This search runs through 15 films with (100) faces that contain tellurium, one calculation at a time, until one has an ionisation energy of 5.13 eV, within 0.06 eV. All calculations use HSE06@PBE in GPAW. Before these calculations, each structure was relaxed with another method, PBEsol. Earlier calculations already provide the band gap of each candidate, as listed below.

| candidate | crystal structure | film | band gap (eV) |
|---|---|---|---|
| Zn3Te2Se(100) | Imm2 | 4.2 Å | 3.31 |
| Zn2CdTe3(100) | I-4m2 | 8.8 Å | 2.42 |
| Mg2HgTe2Se(100) | Imm2 | 6.7 Å | 2.32 |
| Zn2HgTe2Se(100) | Imm2 | 8.6 Å | 1.94 |
| GaInTeS(100) | Pmn2_1 | 8.2 Å | 0.90 |
| Te8Se(100) | C2 | 3.7 Å | 1.63 |
| Zn6Te5Se(100) | C2 | 6.4 Å | 2.31 |
| ZnCdHgTe3(100) | Imm2 | 9.0 Å | 1.82 |
| IrSbTe(100) | Pca2_1 | 12.8 Å | 0.62 |
| GaInTe5(100) | I-4 | 15.9 Å | 1.54 |
| Pb5Te2Se3(100) | C2/m | 12.7 Å | 1.36 |
| TeSe5(100) | C2 | 5.3 Å | 0.86 |
| Pb6TeSe2S3(100) | C2/m | 19.2 Å | 0.61 |
| Pb3TeSeS(100) | I4mm | 8.7 Å | 1.16 |
| SnPb3Te2Se2(100) | C2/m | 21.6 Å | 0.49 |

For films with (100) faces that contain tellurium, earlier results suggest a useful rule: where the band gap is larger, the ionisation energy is mostly higher too. This helps decide which candidate to try. The calculation for Zn3Te2Se(100), the first candidate, gives 6.06 eV. The result is above the target. Turning to a crystal with a smaller band gap, we pick ZnCdHgTe3(100) (1.82 eV) and get 5.47 eV. Following a straight line through the latest pair of results gives a band gap of about 0.96 eV. At 0.90 eV, GaInTeS(100) is the closest candidate left, and it gives 5.73 eV. The rule of thumb does not hold for GaInTeS(100), whose result moved away from the target. Other things besides the band gap matter, so the search continues. To bring the value down toward the target, we take Pb6TeSe2S3(100), with a smaller band gap of 0.61 eV. Its result is 4.58 eV. Joining the last two results with a straight line points to a band gap near 0.75 eV. The closest remaining candidate is TeSe5(100), at 0.86 eV, which yields 6.10 eV. A straight line through the last two results puts the target at a band gap of about 0.70 eV. Of the candidates left, IrSbTe(100) comes nearest (0.62 eV), and it gives 5.14 eV. This is close enough to the target of 5.13 eV, so this crystal is the one the search was looking for, found after six runs.